### Screening crystals of three elements for a given density

Which of 14 crystals of three elements has a density of 6.74 g/cm³, within 0.20 g/cm³? We answer this by calculating the density of one candidate after another with r2SCAN in VASP.

The mean atomic mass of each candidate is already known and is listed below.

```
candidate          mean atomic mass (u)
Li2BrCl (R-3m)                    32.31
Si5GeSn2 (Pm)                     56.31
Al4CdO7 (C2/c)                    27.69
Cd3HgSe4 (P3m1)                  106.71
GaIn3Te4 (I422)                  115.57
LaFeO3 (R3m)                      48.55
VWC2 (P4/mmm)                     64.70
Al5P4N (Imm2)                     27.28
Nb2MoN3 (P-6m2)                   53.96
MgHgSe2 (R3m)                     95.71
Al2BiSb (R3m)                     96.18
Ag2CO3 (P6_3/mmc)                 45.96
ZrNbO4 (Pmmm)                     41.35
Cd5HgS6 (Cm)                      79.58
```

Earlier results for crystals of three elements show that those with a higher mean atomic mass mostly have a higher density. This guides the choice of candidates. As the first candidate, Ag2CO3 has a density of 5.64 g/cm³. Being below the target, the result calls for a higher mean atomic mass. The next candidate, VWC2 at 64.70 u, gives 11.00 g/cm³. The linear estimate from the last two results places the target near a mean atomic mass of 49.81 u. The closest remaining candidate is LaFeO3, at 48.55 u, which yields 6.69 g/cm³. It is the crystal that was looked for, and the search ends here.